On the thickness of a film with (11-20) faces required for a given electron affinity of MgCdSeS (P3m1)

At which thickness of a film with (11-20) faces does the electron affinity of MgCdSeS (P3m1) come to 3.78 eV, within 0.03 eV? Calculations with HSE06@PBE, carried out in GPAW 26.7.0, are used to answer this. Prior to the calculations, each crystal structure had been relaxed with PBEsol. Calculations can be carried out only at the following settings: 4.2, 8.3, 12.5 and 16.7 Å.

The first run, at 4.2 Å, gives 3.29 eV. The first run, at the extreme setting, gave a value that was too low, which leaves only one direction open. The run at 8.3 Å comes next and yields 3.64 eV.

The result moved toward the target without reaching it, so 16.7 Å, further on, is tried next. The result is 3.87 eV. With the target bracketed by the runs at 8.3 Å and 16.7 Å, the next setting is 12.5 Å, which lies in between. It yields 3.78 eV. The result agrees with the target of 3.78 eV within the tolerance, so the search is complete after four runs.